### Tuning the ionisation energy of AlGa2As3 (Imm2) by thickness of a film with (100) faces

For AlGa2As3 (Imm2), the thickness of a film with (100) faces is varied until the ionisation energy comes to 5.394 eV within 0.010 eV. Method: r2SCAN, program: GPAW 26.7.0. Only the settings 4, 6, 8 and 10 Å are available for calculation.

At 6 Å, 5.423 eV is obtained. Too high, but one run does not show which way to go. At 4 Å, 5.662 eV is obtained.

Wrong direction. A run on the other side, at 10 Å, gives 5.350 eV. Bracketed by 6 Å and 10 Å, the target is next sought at 8 Å: 5.396 eV. The result lies within the tolerance of the target, so the search was ended after four runs.